This search targets a density of states near the Fermi level of 0.57 states/eV per atom (within 0.01 states/eV per atom) for Al3Cu2 (P-3m1), varying the thickness of a film with (10-10) faces. All runs use PBE in Quantum ESPRESSO. Runs can be performed at 3.6, 7.2, 10.8 and 14.4 Å, but not at any intermediate setting.

At 7.2 Å, the first result is 0.40 states/eV per atom.

The result falls short of the target, and with one point the direction is unclear. At 3.6 Å we obtain 0.57 states/eV per atom. This is within the tolerance, so the search ends here after two runs.